The lattice parameter a of Ir (fcc) depends on the share of Ir replaced by Co, and the task is to find the setting at which it equals 3.813 Å within 0.002 Å. All calculations use PBEsol in Quantum ESPRESSO. The calculations are possible at the settings 0, 3.7, 6.25 and 12.5 % and at no others.

At 0 %, the first run gives a value of 3.830 Å. With the first run at an extreme setting and its value too high, all remaining choices lay on one side. Of these, 6.25 % was taken next. Its result was 3.813 Å. This is close enough to the target to end the search, which took two runs in total.